**Solving for the strain along [100] under uniaxial stress at which TaNbB2 (Amm2) reaches a target volume per atom**

We seek the strain along [100] under uniaxial stress at which TaNbB2 (Amm2) has a volume per atom of 11.161 Å³, within 0.009 Å³. The calculations use PBEsol in VASP. The available settings are 0, +1, +2 and +3 %. No others can be used.

The search begins at +3 %. This gives 11.347 Å³. The value so far is too high. We know that stretching a crystal usually gives it more volume. The next setting is therefore +2 %. It gives 11.285 Å³. The linear estimate from the last two runs is about 0.0 %. We run the nearest setting, 0 %. The result is 11.162 Å³. This matches the target of 11.161 Å³ within the tolerance. The search ends after three runs.

Below is the complete list of runs, in the order in which they were done.

```
strain (%)  volume per atom (Å³)
3                         11.347
2                         11.285
0                         11.162
```